## Finding a target formation energy among crystals of space group P2/m

Among 13 crystals of space group P2/m, we look for a formation energy of −0.63 eV/atom, within 0.06 eV/atom. Calculations with PBEsol in VASP 6.6.1 test the candidates one after another.

Below is the mean nearest-neighbour distance of each candidate, taken from earlier calculations.

| candidate | mean nearest-neighbour distance (Å) |
|---|---|
| Sc5GaN6 | 2.199 |
| Fe7Co5Ni2 | 2.407 |
| HfTi2N3 | 2.138 |
| CaYScTe2Se2 | 2.790 |
| CsRbAu2Te2 | 2.957 |
| MgGaTe2I | 2.794 |
| YSc4AlN6 | 2.209 |
| K8SnPbI12 | 3.338 |
| Al2CuRh | 2.571 |
| MgAgHBr2 | 2.381 |
| Al7Ni5Pt2 | 2.496 |
| ZnCoPt2O4 | 1.918 |
| Nb3WO8 | 1.994 |

Among crystals of space group P2/m, a larger mean nearest-neighbour distance mostly goes with a higher formation energy. Earlier results show this. We use it to pick the next candidate.

1. Candidate one is Al7Ni5Pt2. Its calculated formation energy is −0.76 eV/atom.
2. This falls short. A larger mean nearest-neighbour distance should help, so CaYScTe2Se2 is tried. Its mean nearest-neighbour distance is 2.790 Å, its result −1.62 eV/atom.
3. CaYScTe2Se2 did not follow the trend. Its result lies further from the target. Clearly mean nearest-neighbour distance is only part of the picture. The search goes on. With the result below the target, CsRbAu2Te2 follows, having a mean nearest-neighbour distance of 2.957 Å, which is larger. Its result is −0.63 eV/atom.

This is within the tolerance. It is the crystal we were looking for.